To find which of 9 crystals of three elements had a band gap of 2.671 eV (tolerance 0.100 eV), I calculated the band gap candidate by candidate using GPAW with WC. The structures were not relaxed in these runs, as that had already been done with HSE06.

I already had the mean atomic mass for all candidates:

| candidate | structure | mean atomic mass (u) |
|---|---|---|
| Cd4Te3Se | Cm | 113.9 |
| TiZnO3 | I4/mcm | 32.2 |
| SrAg2S2 | I4_1/amd | 73.5 |
| YCuO2 | P6_3/mmc | 46.1 |
| Mg4Te3S | Cm | 64.0 |
| ZrSiO4 | I4_1/amd | 30.6 |
| SrZrO3 | I4/mcm | 45.4 |
| BaTiO3 | R3m | 46.6 |
| CdPb5S6 | C2/m | 111.7 |

For crystals of three elements, a higher mean atomic mass had mostly gone with a smaller band gap in earlier results. I chose candidates with that in mind.

I started with SrZrO3, which gave 3.638 eV.

That was too high, so I took a crystal with a higher mean atomic mass next: SrAg2S2, with a mean atomic mass of 73.5 u. It gave 2.039 eV.

The last two points, on a straight line, pointed to a mean atomic mass of about 62.4 u. Among the remaining crystals, Mg4Te3S with 64.0 u was closest. It gave 1.710 eV.

The step to Mg4Te3S led away from the target, against expectation, so the mean atomic mass did not tell the whole story. The search continued. Since the value was too low, I went for YCuO2, with a lower mean atomic mass of 46.1 u. It came out at 2.633 eV.

Since that was close enough to 2.671 eV, this crystal was the one sought.